Selecting, from crystals that contain nitrogen, a crystal of given band gap

Which of 10 crystals that contain nitrogen has a band gap of 5.20 eV, within a tolerance of 0.04 eV? To answer this, the band gap of individual candidates is calculated in turn with PBE in VASP. The crystal structures used in these calculations had previously been relaxed with PBEsol.

Each candidate is listed below together with its mean atomic mass, which is already known.

| candidate | structure | mean atomic mass (u) |
|---|---|---|
| BN | wurtzite | 12 |
| YScAlN3 | I4mm | 34 |
| Y6AlGaN8 | C2/m | 46 |
| AlInAsN | R3m | 58 |
| Ga3InN4 | C2/m | 48 |
| Ti3Nb2WN6 | Cmmm | 50 |
| ZrHf2TiN4 | R3m | 69 |
| Mn3ZnN | Pm-3m | 49 |
| Mn3Al2Co3N2 | Pmmm | 42 |
| YAlInN3 | I4mm | 45 |

For crystals that contain nitrogen, previous results suggest that the mean atomic mass and the band gap tend to move in opposite directions: those with a higher mean atomic mass mostly have a smaller band gap. This serves as a guide in the present search.

Starting with AlInAsN, the calculated band gap is 0.00 eV.

Since the result falls short of the target, the next candidate is chosen with a lower mean atomic mass. This is BN, with a mean atomic mass of 12 u, and its calculation yields 5.18 eV.

The deviation from the target lies within the tolerance. This crystal is accordingly the one sought, found after two runs.